The task is to locate the thickness of a hydrogen-capped film with (111) faces at which Si (diamond) reaches an electron affinity of 3.95 eV, with a tolerance of 0.01 eV. Calculations were done with WC in SIESTA 5.4.2. Runs are available only at 9.4, 12.6, 15.7 and 18.8 Å.

First, at 12.6 Å: 3.86 eV.

Too low. With only one point the direction is unclear, so 15.7 Å was tried next, giving 3.91 eV.

The last step went the right way but not far enough, so 18.8 Å, further on, is next. It gives 3.95 eV.

The result meets the target (3.95 eV) within tolerance. Search complete.